### Strain along [010] under uniaxial stress and the minimum direct gap of Ga3InO6 (Cm)

The aim was to find the strain along [010] under uniaxial stress at which the minimum direct gap of Ga3InO6 (Cm) reached 1.62 eV, within 0.01 eV. Each run was a PBE calculation in VASP 6.6.1. The settings open to the runs were limited to 0, +0.75, +1.5 and +2.25 %.

The first calculation was done at +1.5 % and gave 1.59 eV.

The value fell short of the target, and one run alone gave no direction. A run at +2.25 % followed and gave 1.55 eV.

From the last two runs, a linear estimate placed the target near +0.94 %. The closest setting that could be used was +0.75 %, where the value was 1.63 eV.

Since this lay within the tolerance, the search was complete.